The target is a lattice parameter a of 6.4588 Å for InSb (zinc blende), with a tolerance of 0.0200 Å. We vary the share of In replaced by Ga and calculate each setting with PBE in SIESTA. We can run the calculation at 0, 25, 50, 75 and 100 %, and at no other setting.

We start at 0 % and obtain 6.6615 Å. Because the first run already sat at the end of the range and came out too high, every remaining setting lies on one side of it. We therefore continued with 25 % and obtained 6.5612 Å. Following a straight line through the last two runs leads to roughly 51 %. The closest available setting, 50 %, yields 6.4607 Å. That is within tolerance: 50 % gives 6.4607 Å, against a target of 6.4588 Å.